## Biaxial strain in the (0001) plane and the volume per atom of ZnS (P6_3mc)

This search determines the biaxial strain in the (0001) plane that brings the volume per atom of ZnS (P6_3mc) to 19.79 Å³ (tolerance 0.08 Å³). Each run is a PBE calculation in SIESTA 5.4.2. Runs are available only at -1.5, 0, +1.5 and +3 %.

The first run, at +1.5 %, gives 20.45 Å³. The result so far is too high. Since stretching a crystal usually gives it more volume, the next run uses -1.5 %, which gives 19.64 Å³. The target lies between the results at -1.5 % and +1.5 %, so the next run is at 0 %, which gives 20.05 Å³. The target of 19.79 Å³ lies between the results for the neighbouring settings -1.5 % and 0 %, but neither is within the tolerance. The closest is -1.5 %, with 19.64 Å³. A straight line between the two results reaches the target at about -1.0 %.